Which of 12 crystals of four elements has a volume per atom of 22.28 Å³, within 0.60 Å³? The volume per atom is calculated for one candidate at a time, with PW91 in VASP 6.6.1.

Candidates and their known mean atomic mass:

| candidate | mean atomic mass (u) |
|---|---|
| ScNbFe2Mo2 (Imm2) | 74 |
| Sc2Al2InN5 (C2/m) | 33 |
| AlGa2P2N (Imm2) | 40 |
| Li3GaPbTe4 (P-43m) | 90 |
| Y2TiGeO6 (R32) | 39 |
| ZrHf2SiO8 (Pmmm) | 50 |
| Sr2TiNbS6 (P4/mmm) | 51 |
| ZrTiPb2O6 (R3m) | 65 |
| MgCdSeS (R3m) | 62 |
| Zr3Ru2WSi3 (Amm2) | 83 |
| AlGa2InO6 (R3) | 38 |
| ZrHfSiO6 (P3m1) | 44 |

Among crystals of four elements, a higher mean atomic mass mostly goes with a larger volume per atom. This is known from earlier results. The search uses it to pick candidates.

First: MgCdSeS. Result: 26.36 Å³. The result is above the target. Sr2TiNbS6 has a lower mean atomic mass (51 u) and is tried next. It gives 22.52 Å³. This crystal fits. The search is complete after two runs.